Target: a density of 3.49 g/cm³ for TiSiC2 (P3m1), within 0.01 g/cm³, reached by adjusting the biaxial strain in the (0001) plane. Method: PBE, in Quantum ESPRESSO 7.5. We can perform runs at -2, -1, 0, +1 and +2 %, but at no other settings.

A first calculation at 0 % returns 3.52 g/cm³.

The present result is too high, and stretching a crystal usually lowers its density. This points to +1 % as the next setting. There the value comes out at 3.49 g/cm³. The deviation from the target is now within the tolerance. The search therefore ends after two runs.